# Finding a crystal with a given elastic constant C11 among crystals that contain zirconium

The search covers 8 crystals that contain zirconium, with the goal of an elastic constant C11 of 495 GPa within 10 GPa. One candidate at a time is calculated with AM05, run in VASP. The volume per atom of each candidate is already known from earlier calculations and is listed in the table below.

```
candidate	structure	volume per atom (Å³)
ZrPdGe	half-Heusler	18.788
BaZrO3	cubic perovskite	14.777
ZrC	rock salt	12.698
Mg2ZrTiO6	P4/mmm	12.295
ZrOs	CsCl type	17.048
ZrRu	CsCl type	16.830
La3ZrO	Pm-3m	25.128
ZrN	rock salt	11.772
```

Among crystals that contain zirconium, a larger volume per atom has mostly gone together with a lower elastic constant C11 in earlier results, and the search uses this as a guide. The first calculation, for ZrPdGe, yields an elastic constant C11 of 200 GPa. Since the last result is too low, ZrN is chosen next for its smaller volume per atom of 11.772 Å³. The calculation gives 592 GPa. Joining the last two results with a straight line points to a volume per atom of about 13.508 Å³. Among those still untried, ZrC (12.698 Å³) is nearest, and its result is 501 GPa. This crystal meets the requirement, and the search is complete after three runs.